### Finding the strain along [1-100] under uniaxial stress that gives Ga2SeS (P6_3mc) a chosen minimum direct gap

Our task is to find the strain along [1-100] under uniaxial stress at which Ga2SeS (P6_3mc) has a minimum direct gap of 1.307 eV, within 0.020 eV. Calculations with PBEsol+D3, run in GPAW, will answer it. We can carry out runs at -2, -1, 0, +1 and +2 % and at no other settings.

We begin at 0 % and obtain 1.147 eV.
Too low, then. One point says nothing about direction, so we add a run at −1 % and obtain 1.232 eV.
A straight line through the last two runs reaches the target at about −1.9 %. The nearest setting available is −2 %, which gives 1.310 eV.
This is within the tolerance, and the search ends here after three runs.